The question is which of 14 crystals of space group Cm has a Debye temperature of 627 K, within 20 K. The Debye temperature is calculated for one candidate at a time with PBEsol in the unnamed code.

Each candidate's mean atomic mass, known beforehand, appears in the table below.

```
candidate      mean atomic mass (u)
Hg4SeS3                       122.2
NbGa2SbO8                      40.2
ZrHfGe2O8                      45.2
ZnCdTe2                       108.2
Al2Ga3InAs4N2                  58.8
LuYO3                          62.4
GaBP2                          35.6
Ga5BP6                         45.4
BeCu2SiSeS3                    42.4
CrPdPt3                       148.7
Y2ScInN4                       49.2
LuY2ScO6                       49.4
Si2C                           22.7
AlGa5As3P3                     57.8
```

Earlier results for crystals of space group Cm show that those with a higher mean atomic mass mostly have a lower Debye temperature, and this guides the choice.

First in line is NbGa2SbO8, whose Debye temperature is 479 K. With the result too low, Si2C is chosen for its lower mean atomic mass of 22.7 u. It yields 783 K. Drawing a straight line through the two latest results gives a mean atomic mass of about 31.7 u. Among the remaining crystals, GaBP2 (35.6 u) is nearest, with a result of 626 K. This meets the target: GaBP2 gives 626 K, after three runs in all.